We ask which of 8 crystals that contain magnesium has a formation energy of −1.484 eV/atom, within 0.070 eV/atom, and calculate the formation energy one candidate at a time with MACE-MPA-0 in MACE. Previous calculations supply the mean nearest-neighbour distance for each candidate, listed here.

| candidate | structure | mean nearest-neighbour distance (Å) |
|---|---|---|
| MgHgO2 | P3m1 | 2.08 |
| MgMn5Ir2 | Amm2 | 2.63 |
| MgCdTe2 | I-42d | 2.84 |
| MgGa2In2CdO8 | Cm | 2.03 |
| LaMg3 | Fm-3m | 3.23 |
| Mg3ZnTe4 | Cm | 2.76 |
| Mg3Te2Se | P6_3mc | 2.71 |
| MgAgBO3 | P6_3/mmc | 1.71 |

Earlier results for crystals that contain magnesium show that those with a larger mean nearest-neighbour distance mostly have a higher formation energy. This guides the choice of candidates.

MgGa2In2CdO8 comes first and gives −1.898 eV/atom. The result falls short of the target. We therefore pick MgHgO2, whose mean nearest-neighbour distance is larger at 2.08 Å, and obtain −1.493 eV/atom. With this result the search finds its crystal and stops after two runs.